The aim is a maximum atomic spin moment of 3.757 μB (tolerance 0.006 μB) for MnTe (NiAs type), to be reached by adjusting the biaxial strain in the (0001) plane. All runs are carried out with VASP at the PBEsol level. Only the settings -2, -1, 0, +1 and +2 % can be used for runs.

Starting at 0 %, the calculation yields 3.746 μB. This is too low. Since one run does not show which direction to take, a second run is made at -2 %, giving 3.675 μB.

The change moved the value away from the target. A run on the other side, at +2 %, gives 3.804 μB. The last two runs, joined by a straight line, put the target at roughly +0.5 %. The run is made at +1 %, the nearest available setting, and gives 3.776 μB. A setting that meets the tolerance is not found. The target, 3.757 μB, is bracketed by the results for the neighbouring settings 0 % and +1 %. The closer of these is 0 %, which gives 3.746 μB. An estimate of about +0.4 % for the setting that would reach the target is obtained by linear interpolation.